Finding the thickness of a film with (001) faces that sets the minimum direct gap of MgSe (rock salt)

Here the thickness of a film with (001) faces is varied until the minimum direct gap of MgSe (rock salt) lies within 0.010 eV of 2.854 eV. Every run uses r2SCAN and the program VASP 6.6.1. Runs are available at 8.2, 10.9, 13.6 and 16.3 Å only, so the answer must be sought among these settings.

We begin at 8.2 Å and obtain 3.040 eV.

The opening run, at an extreme setting, gave too high a value. That leaves settings on a single side. Next is 10.9 Å, with a result of 3.021 eV.

We moved in the right direction but fell short, and the next run is therefore at 16.3 Å. It yields 2.761 eV.

The runs at 10.9 Å and 16.3 Å bracket the target. A run at 13.6 Å, inside that interval, yields 2.852 eV.

The value is now close enough to 2.854 eV, and no further runs are needed.